The task is to locate the biaxial strain in the (111) plane for which the band gap of K2NaAlF6 (Fm-3m) equals 8.90 eV, with a tolerance of 0.02 eV. All runs use HSE03 in VASP 6.6.1. Structural relaxation preceded the calculations and was carried out with PBEsol. Because the runs were restricted to -2, -1, 0, +1 and +2 %, intermediate settings are not considered here.

The search begins at 0 %, where the result is 9.10 eV.

The value is too high. Since one run alone does not indicate the direction, a second calculation follows at +1 %, yielding 9.00 eV.

The last two runs, joined by a straight line, point to roughly +2.0 %. Since +2 % is the nearest setting available, it is calculated next and gives 8.90 eV.

After three runs, the setting +2 % yields 8.90 eV, which meets the target of 8.90 eV.